## Co2Ni3Si10 (Immm): adjusting the share of Ni replaced by Pd to obtain a set volume per atom

The question was at which share of Ni replaced by Pd Co2Ni3Si10 (Immm) would have a volume per atom of 13.3 Å³, to within 0.1 Å³. Calculations with PBEsol in VASP were used to answer it. Runs were possible only at the settings 0, 33.3, 66.7 and 100 %, so the calculations were limited to these values.

The first setting tried was 0 %, and the result was 12.7 Å³.

With the first result too low at the outermost setting, only one direction was left to search. I then ran 66.7 %, and it gave 13.8 Å³.

A straight line through the last two runs reached the target at about 36 %. The nearest available setting was 33.3 %, which gave 13.3 Å³.

This met the target of 13.3 Å³ within the tolerance, so the search was complete.